At what pressure does the volume per atom of Al6AsP5 (P-4m2) equal 20.37 Å³ to within 0.04 Å³? This is determined by PBE+D3(BJ) calculations in SIESTA. The set of permitted settings is restricted to 0, 1, 2, 3 and 4 GPa.

At 0 GPa the calculation yields 20.86 Å³. Present result: too high. Relevant relation: pressure lowers the volume per atom. Next setting: 1 GPa. Result at 1 GPa: 20.61 Å³. A straight line through the last two runs reaches the target at about 2.0 GPa. The nearest available setting is 2 GPa, which gives 20.39 Å³. The result lies within the tolerance, so the search ends here.